The aim is to find, among 11 crystals that contain nickel, a crystal with a formation energy of 0.1618 eV/atom, allowing 0.0300 eV/atom. Calculations with PBEsol in VASP are done for one candidate after another. We start from the mean atomic mass of the candidates, which is known and listed here.

| candidate | structure | mean atomic mass (u) |
|---|---|---|
| NiMoP2 | P-3m1 | 54.15 |
| ZnNiTe2 | R3m | 94.82 |
| VNi2PtSi4 | Pm | 59.47 |
| Co2NiRu2 | R3m | 75.74 |
| LiGa2Ni | Heusler | 51.27 |
| NiIr | Cmmm | 125.46 |
| Co4Ni5Cu3 | Pmm2 | 59.99 |
| MnFeNi2Pt4 | I4/mmm | 126.06 |
| Al4NiCu2Pt | P4/mmm | 61.10 |
| NiPt2 | I4/mmm | 149.62 |
| In2NiAg | P3m1 | 99.05 |

Among crystals that contain nickel, a higher mean atomic mass has mostly gone together with a higher formation energy in earlier results, and the search makes use of this.

The first candidate is LiGa2Ni, and its formation energy comes out as -0.4161 eV/atom. Being below the target, this result leads us to NiIr, which has a higher mean atomic mass of 125.46 u. The calculation returns 0.2372 eV/atom. Being above the target, this result leads us to In2NiAg, which has a lower mean atomic mass of 99.05 u. The calculation returns 0.1665 eV/atom. That crystal meets the target within the tolerance, so the search concludes here, having taken three runs.